The task is to find which of 10 crystals that contain fluorine has a band gap of 3.53 eV, within 0.20 eV. Single-candidate runs with r2SCAN+D4 in the unnamed code are used. For all candidates the mean atomic mass is available in advance, as listed below.

| candidate | mean atomic mass (u) |
|---|---|
| TlF (Pbcm) | 111.69 |
| KNiF3 (cubic perovskite) | 30.96 |
| TlCdF3 (cubic perovskite) | 74.76 |
| SnF4 (I4/mmm) | 38.94 |
| RbZnF3 (cubic perovskite) | 41.57 |
| SrF2 (fluorite) | 41.87 |
| PbF2 (fluorite) | 81.73 |
| KHF2 (I4/mcm) | 19.53 |
| ScF3 (R-3c) | 25.49 |
| SiF4 (I-43m) | 20.82 |

In earlier results for crystals that contain fluorine, mean atomic mass and band gap mostly move in opposite directions, with a higher mean atomic mass corresponding to a smaller band gap. Candidates are chosen accordingly.

Run 1: ScF3, band gap 7.30 eV. Above target, so the next choice is TlCdF3, with a higher mean atomic mass of 74.76 u. It yields 4.28 eV. A straight line through the previous two results gives a mean atomic mass of about 87.00 u for the target. Next is PbF2 (81.73 u), the nearest remaining, with 4.93 eV. The rule fails for PbF2, whose result is further from the target. The mean atomic mass is not all that counts. Since the result exceeds the target, the search turns to TlF, whose mean atomic mass is higher, at 111.69 u. Its result is 3.47 eV. This meets the target within the tolerance, and the search among the crystals ends here.